We want to find the strain along [1-100] under uniaxial stress at which MoN (WC type) has a volume per atom of 10.28 Å³, give or take 0.01 Å³. To do so, we run calculations with PBE in Quantum ESPRESSO 7.5. It helps to keep in mind that the calculations cover just -2, -1, 0, +1 and +2 %, and nothing beyond these settings.

A first calculation at 0 % yields 10.16 Å³. With the current result too low, physics offers a clear hint: stretching a crystal usually gives it more volume. Following that hint, the search moves to +1 %, which gives 10.22 Å³.

Drawing a straight line through the two most recent results points to about +2.0 %. We take the closest setting, +2 %, and get 10.28 Å³. The target of 10.28 Å³ has now been reached closely enough, and the search finishes after three runs.